**Solution: the thickness of a film with (010) faces needed for a given mean nearest-neighbour distance of CdSiN2 (Pna2_1)**

The task is to find the thickness of a film with (010) faces at which CdSiN2 (Pna2_1) has a mean nearest-neighbour distance of 1.837 Å, to within 0.002 Å. The mean nearest-neighbour distance is calculated with PBEsol in the unnamed code. Only the settings 6.7, 10, 13.3 and 16.7 Å are available for the runs, so the answer has to be one of these.

A first run is made at 6.7 Å, and it gives 1.816 Å. Next comes 10 Å, which gives 1.836 Å. It is chosen because the first run, made at the extreme setting, gave a value that was too low, so only settings on the opposite side are left to try. That result is close enough to 1.837 Å, and the search stops after two runs.